Using TASK in GPAW 26.7.0, candidates from 10 crystals that contain selenium are calculated one after another until one has a band gap of 4.309 eV, within 0.070 eV. Before these calculations, each structure was relaxed with PBE.

The candidates and their known mean atomic masses:

```
candidate    structure  mean atomic mass (u)
WSe3            P4/nmm                105.19
Hf4SeS7            R3m                 84.78
ZnCdSe2           P3m1                 83.93
CaHgSnSe3          P-6                 99.38
Mg4Te3Se          P3m1                 69.87
SnPbSeS            R3m                109.24
CdPbSe2           P3m1                119.39
ZnHgTeSe           R3m                118.14
Cd2Hg2Te3Se       Pmm2                135.97
HgCdSe2           P3m1                117.74
```

Among crystals that contain selenium, a higher mean atomic mass has mostly gone with a smaller band gap in earlier results, and the choice follows this.

The search starts with ZnHgTeSe, which gives 0.430 eV. Too low. Next comes ZnCdSe2, with a lower mean atomic mass of 83.93 u, giving 2.084 eV. Below the target. A lower mean atomic mass is tried with Mg4Te3Se (69.87 u), which gives 4.263 eV. This is the crystal the search was for, and no further candidate is checked.